The goal is a strain normal to the plane of 0.19 % for NaSb3O9 (P6/mmm), within 0.04 %. We change the biaxial strain in the (0001) plane and calculate the strain normal to the plane with PET-OMat-S, using UPET. The available settings are -2, -1, +1 and +2 %. No other values can be used.

First we calculate at +2 %. This gives -0.36 %. The current value is too low. Because a crystal that is stretched in a plane usually gets thinner across it, the next setting is +1 %. This run gives -0.18 %.

From the last two runs, a straight line points to about -1.1 %. We use -1 %, the nearest available setting. The result is 0.20 %. The result is within the tolerance. The search is done.